On the biaxial strain in the (100) plane required for a given in-plane stress of Ba3Cd2As4 (C2/m)

This section seeks the biaxial strain in the (100) plane that brings the in-plane stress of Ba3Cd2As4 (C2/m) to 0.376 GPa within 0.080 GPa, using a series of PBE calculations in GPAW. The set of settings at which calculations were possible is limited to -1, -0.5, +0.5 and +1 %.

At −0.5 %, the initial run yields −0.433 GPa. At this stage the result is too low. It is known that more stretching needs more tensile stress, and the search therefore moves to +1 %. This setting gives 0.794 GPa. A straight line through the last two results reaches the target at about +0.49 %. The nearest available setting is +0.5 %, which gives 0.409 GPa. The target is thus reached within the tolerance, and the search ends here.